The objective is a volume per atom of 13.73 Å³ for HfTiPb2O6 (R3m), to within 0.01 Å³, by adjusting the biaxial strain in the (11-20) plane. Each run is a PET-OMat-S calculation in UPET 0.3.1. Calculations are available only at the following settings: 0, +0.5, +1 and +1.5 %.

An initial run is made at 0 % and gives 13.65 Å³. The value so far is too low. Since stretching a crystal usually gives it more volume, the next run uses +0.5 %, which gives 13.73 Å³. The result is close enough to the target, and the search stops after two runs.